# Finding the share of Ta replaced by Nb that gives Ta3N5 (Cmcm) a chosen density

The question: at which share of Ta replaced by Nb does the density of Ta3N5 (Cmcm) reach 6.925 g/cm³, within 0.200 g/cm³? Calculations with MACE-MPA-0 in MACE answer it. Runs are available only at 0, 33.3, 66.7, 83.3 and 100 %.

First run: at 0 %, the result is 9.845 g/cm³.

The first run used an extreme setting. Its value is too high. Only settings on one side remain. The next run uses 66.7 %. It gives 6.918 g/cm³.

The result is close enough to 6.925 g/cm³. The search is complete after two runs.

To hit exactly 6.925 g/cm³, interpolation suggests a setting of about 66.5 %.